Target: a volume per atom of 27.67 Å³ for ZnTe (zinc blende), within 0.05 Å³, reached by adjusting the biaxial strain in the (001) plane. Method: PBEsol, in VASP. Within this protocol, a run can be made at each of -3.6, -2.4, -1.2 and 0 %, and at no setting outside this list.

We begin at -3.6 %, which yields 26.99 Å³. The value so far is too low. Since stretching a crystal usually gives it more volume, the next run moves to -1.2 %, which gives 27.64 Å³. With this the target of 27.67 Å³ is met within the tolerance, and the search is complete.